Adjusting thickness of a film with (110) faces to reach a target mean nearest-neighbour distance for AlN (zinc blende)

The aim here is to find the thickness of a film with (110) faces for which AlN (zinc blende) has a mean nearest-neighbour distance of 1.819 Å, to within 0.001 Å. Calculations were carried out with GPAW 26.7.0 at the r2SCAN level. Runs are available at 4.7, 6.2, 7.8 and 9.3 Å and at no other settings.

The first run, at 9.3 Å, gives 1.845 Å.

Since the first run was made at an extreme setting and the value obtained was too high, the remaining settings all lie on one side. Of these, 6.2 Å is the next, and it gives 1.821 Å.

As the value moved towards the target without reaching it, we went on to 4.7 Å, where the result is 1.819 Å.

With the target of 1.819 Å now matched within the tolerance, the search ends after three runs.